# Selection from crystals of two elements by effective hole mass

Among 13 crystals of two elements, a crystal with an effective hole mass of 1.01 mₑ, within 0.06 mₑ, was sought. The effective hole mass was calculated for one candidate at a time with TPSS in VASP. The candidates and their minimum direct gaps, as obtained in earlier calculations, are as follows.

| candidate | minimum direct gap (eV) |
|---|---|
| GaAs (zinc blende) | 0.43 |
| MgO (wurtzite) | 3.47 |
| BN (zinc blende) | 9.21 |
| CdS (zinc blende) | 1.24 |
| Li2Te (antifluorite) | 3.31 |
| HfO2 (Pbca) | 4.43 |
| HfSe2 (Pca2_1) | 1.20 |
| HfO2 (Pca2_1) | 4.68 |
| AlAs (zinc blende) | 2.17 |
| AlAs (wurtzite) | 1.95 |
| GeC (R3m) | 2.93 |
| Cu2O (Pn-3m) | 0.52 |
| FeS2 (Pnnm) | 1.41 |

Earlier results for crystals of two elements show that those with a larger minimum direct gap mostly have a larger effective hole mass. This trend guided the choice of candidates. The first candidate is GeC, with an effective hole mass of 0.36 mₑ. Since the value falls short of the target, HfO2 (Pca2_1) was taken next because of its larger minimum direct gap of 4.68 eV. The result is 1.88 mₑ. A straight line through the last two results puts the target at a minimum direct gap of about 3.68 eV. Of the remaining candidates, MgO (3.47 eV) comes nearest and gives 0.98 mₑ. This crystal meets the criterion, and the search stops here.